For ZnS (zinc blende), the task is to tune the share of Zn replaced by Cd until the lattice parameter a is 5.5782 Å to within 0.0200 Å. The calculations were done with PBE in VASP 6.6.1. Keep in mind that runs are only possible at 0, 25, 50, 75 and 100 %, so the answer has to be one of those settings.

Starting at 75 %, the result is 5.8076 Å.
Too high. With only one point it isn't clear which way to move, so I tried 25 % next and got 5.5665 Å.
Good enough, as it's inside the tolerance, and the search ends there.